# Share of In replaced by Al needed for a chosen mean nearest-neighbour distance in In8Sb3As2P3 (Pm)

Question: at which share of In replaced by Al does the mean nearest-neighbour distance of In8Sb3As2P3 (Pm) come to 2.6099 Å, within 0.0090 Å? I answer it with PET-OMAD-S calculations in UPET. I have no settings other than 0, 12.5, 62.5, 87.5 and 100 % to work with.

I begin with 100 % and get 2.4379 Å. Since the first run sat at an extreme setting and gave too low a value, only one direction is left to search. The next run used 62.5 %. It gave 2.4804 Å. Closer, not there yet. I continue to 12.5 % and get 2.5616 Å. Right way, too small a step. I try 0 %, which gives 2.6109 Å. This result is within the tolerance, so no further runs are needed. If interpolated between runs, 2.6099 Å falls at about 0.3 %.

Below are all runs, in the order in which I ran them.

```
share replaced (%),mean nearest-neighbour distance (Å)
100,2.4379
62.5,2.4804
12.5,2.5616
0,2.6109
```